# Which pressure gives HgI (I4/mmm) the wanted density

The task is to find the pressure at which HgI (I4/mmm) has a density of 8.3 g/cm³, to within 0.1 g/cm³. The calculations use r2SCAN+D3(BJ) in VASP. Only the settings 0, 0.5, 1 and 2 GPa are available for runs.

We start at 0 GPa and obtain 7.6 g/cm³. So far the result is too low. We know that pressure raises the density. This points to 0.5 GPa as the next setting, which gives 7.8 g/cm³. The linear estimate from the last two runs is about 1.75 GPa. We use the closest setting, 2 GPa, and get 8.3 g/cm³. With 8.3 g/cm³ at 2 GPa, the target of 8.3 g/cm³ is met after three runs.